The task is to find, among 11 point defects in crystals that contain indium, a crystal whose substitution energy is -0.5 eV to within 0.1 eV. Candidates are computed one by one with r2SCAN+SOC in the unnamed code. We already have the change in volume per atom for each candidate from previous calculations:

\begin{tabular}{lrrr}
\hline
candidate & crystal structure & defect & change in volume (\%) \\
\hline
InNi3Sn2 & P6/mmm & Pb-doped, cell of 36 atoms & 0.485 \\
In2CuAsSe2 & I-4m2 & Br-doped, cell of 30 atoms & 2.479 \\
Sc9ZrIn2 & P4/mmm & Y-doped, cell of 24 atoms & 1.288 \\
InAs & rock salt & S-doped, cell of 32 atoms & -0.379 \\
Ga4InCu3O8 & Pmm2 & Pb-doped, cell of 32 atoms & 5.401 \\
In2Ni3Se2 & R-3m & S-doped, cell of 28 atoms & -0.760 \\
BaIn2O4 & P2\_1/m & Pb-doped, cell of 28 atoms & 2.111 \\
InRh & CsCl type & Cd-doped, cell of 32 atoms & -0.148 \\
InMo6As & Pm-3 & Hg-doped, cell of 32 atoms & -0.084 \\
InNi & CsCl type & Al-doped, cell of 32 atoms & -1.234 \\
Ti2InN & P6\_3/mmc & Ga-doped, cell of 32 atoms & -1.216 \\
\hline
\end{tabular}

Among point defects in crystals that contain indium, a larger change in volume per atom has mostly gone together with a higher substitution energy in earlier results, and we use this to choose.

The search begins with Al-doped InNi, which gives -0.8 eV. Since this falls short, we choose a candidate with a larger change in volume per atom, namely S-doped In2Ni3Se2 (-0.760 %). Its result is -0.5 eV. The search is therefore over: this crystal meets the requirement.